## The band gap across crystals of three elements and the search for a target value

The task is to find, among 9 crystals of three elements, a crystal whose band gap is 4.29 eV, within 0.10 eV. Each candidate is calculated in turn with PBE as implemented in VASP 6.6.1. As a starting point, the table below gives the mean nearest-neighbour distance of each candidate, taken from earlier calculations.

| candidate | structure | mean nearest-neighbour distance (Å) |
|---|---|---|
| ZnSnTe2 | P4/mmm | 3.2317 |
| CaMn2Ge2 | I4/mmm | 2.5741 |
| TiSiO4 | P2_1/c | 1.8122 |
| Zr2HfO6 | P-3m1 | 2.2019 |
| Al4As3N | R3m | 2.2614 |
| Si3SnS8 | C2 | 2.1689 |
| CaSeO4 | F-43m | 1.9037 |
| TiSi3O8 | C2 | 1.6430 |
| In2AuSn2 | C2/c | 2.8861 |

The choice of the next candidate follows a tendency seen in earlier results for crystals of three elements, where a larger mean nearest-neighbour distance mostly goes with a smaller band gap.

The first candidate is In2AuSn2, with a band gap of 0.00 eV. This is too low, so a crystal with a smaller mean nearest-neighbour distance comes next: TiSiO4, whose mean nearest-neighbour distance is 1.8122 Å. It gives 1.48 eV. Since the result is too low, the next candidate should have a smaller mean nearest-neighbour distance. We choose TiSi3O8, with 1.6430 Å, and obtain 4.34 eV. No further crystals need to be examined, since this one meets the target within the tolerance.